**Which biaxial strain in the (100) plane gives GaCo2CuO4 (C2/m) the wanted volume per atom**

The aim is to find the biaxial strain in the (100) plane at which GaCo2CuO4 (C2/m) has a volume per atom of 9.93 Å³, to within 0.02 Å³. Calculations use LDA in VASP. Runs are possible only at 0, +0.8, +1.6 and +2.4 %, so the answer is limited to these settings.

The first run, at 0 %, gives 9.71 Å³. So far the result is too low. It is known that stretching a crystal usually gives it more volume. This points to +0.8 % as the next setting, which yields 9.81 Å³.

Drawing a straight line through the last two points gives about +1.76 %. The nearest setting we can use, +1.6 %, yields 9.92 Å³. That meets the target of 9.93 Å³ within the tolerance. The search ends after three runs.